Here 12 single layers are searched for an effective electron mass of 1.16 mₑ, within 0.04 mₑ, with one candidate at a time calculated by r2SCAN in VASP. The structures used here had been relaxed beforehand with PBE. Listed below is the band gap of each candidate, taken from earlier calculations.

```
candidate    band gap (eV)
Ge3Pb5Se8            1.458
Sb2Te3               0.903
ZrTiPtS6             1.175
Sb8Te7S5             0.967
Sb2S3                1.400
BaGeO2               2.523
MnBi2Te2Se2          1.071
ZrHfTiS6             1.063
Sb2Se3               0.969
PbSe                 1.624
InSbSe3              0.966
BiSbSe3              0.911
```

Since earlier results for single layers show a larger band gap mostly going with a larger effective electron mass, the candidates are chosen accordingly. Calculated first, Ge3Pb5Se8 gives 0.76 mₑ. Since the result is too low, the next candidate has a larger band gap. This is PbSe, at 1.624 eV, and it gives 0.14 mₑ. With PbSe, the result moved further from the target, against the guide, so the band gap alone does not settle the matter. The search goes on. With the result below the target, BaGeO2 is chosen for its larger band gap of 2.523 eV. It gives 1.16 mₑ. The crystal thus meets the target within the tolerance, and the search ended.